Aim of these runs: find the strain along [001] under uniaxial stress at which the mean nearest-neighbour distance of Nb2O5 (C2/m) comes to 1.8619 Å within 0.0007 Å. Method: PBEsol, program: SIESTA. My calculations are restricted to -1.2, 0, +1.2 and +2.4 %, so the answer has to come from those runs.

First run at 0 %: 1.8703 Å. That is too high, and one run does not tell me which way to move, so I try +1.2 % next. It gives 1.8659 Å. From a straight line through the last two runs the target should lie at about +2.3 %. At +2.4 %, the closest I can use, I get 1.8618 Å. Close enough to 1.8619 Å. I stop the search after three runs.